To find the biaxial strain in the (111) plane at which SiC (zinc blende) has a phonon-limited electron mobility at 300 K of 2032 cm²/(V s) (within 20 cm²/(V s)), I did a series of r2SCAN runs with VASP. Mobilities combine HSE06 bands (VASP) with GGA electron–phonon couplings (Quantum ESPRESSO). The set-up only allows runs at -0.5, 0, +0.5 and +1 %, so I can't check any intermediate values.

I started at 0 %, which gave 2158 cm²/(V s). Since the result is above the target and one run says nothing about the direction, I ran a second calculation at +0.5 %, which came to 2084 cm²/(V s). Going by a straight line through the two most recent runs, the target should lie near +0.85 %. I used the nearest available setting, +1 %, which gave 2001 cm²/(V s). None of the available settings gets within the tolerance. The target of 2032 cm²/(V s) sits between the results for +0.5 % and +1 %, adjacent settings, and the better of them is +1 % with 2001 cm²/(V s). A linear interpolation suggests the target would be reached at about +0.81 %.

I've listed every run below in the order it was carried out.

| strain (%) | electron mobility at 300 K (cm²/(V s)) |
|---|---|
| 0 | 2158 |
| 0.5 | 2084 |
| 1 | 2001 |